We searched 12 crystals of two elements for one with a minimum direct gap of 2.86 eV (within 0.20 eV). Candidates were calculated one after another with LAK in VASP. The crystal structures had been relaxed with r2SCAN before these calculations. The table below gives the known mean atomic mass of each candidate.

```
candidate        mean atomic mass (u)
AlN (wurtzite)                     20
SiC (P3m1)                         20
SiO2 (rutile)                      20
Si7Sn (Amm2)                       39
Si2Sn3 (Cm)                        82
SrC2 (I4/mmm)                      37
GeO2 (P6_222)                      35
TiO2 (Pnma)                        27
RuO2 (fluorite)                    44
GeO2 (P6_3/mmc)                    35
SnO2 (Fd-3m)                       50
Si7Ge9 (Cm)                        53
```

Earlier results had shown that, for crystals of two elements, the mean atomic mass and minimum direct gap mostly move in opposite directions, a higher mean atomic mass going with a smaller minimum direct gap. This informed the choice. A first calculation for SiO2 gave 6.78 eV. Since the result was too high, we chose Si7Ge9, with a higher mean atomic mass (53 u). Its result was 1.06 eV. From a linear estimate through the last two results, the target lay near a mean atomic mass of 43 u. Of the candidates left, RuO2 came closest with 44 u. It gave 1.58 eV. This was too low, so a crystal with a lower mean atomic mass came next: GeO2 (P6_222), whose mean atomic mass is 35 u. It gave 4.14 eV. Joining the last two results by a straight line gave a mean atomic mass of about 40 u. We took Si7Sn, the nearest remaining candidate at 39 u, and got 0.84 eV. A linear estimate gave about 37 u for the mean atomic mass. The closest candidate left was SrC2, with 37 u, and it came out at 2.91 eV. This was the crystal we were looking for, so the search ended after six runs.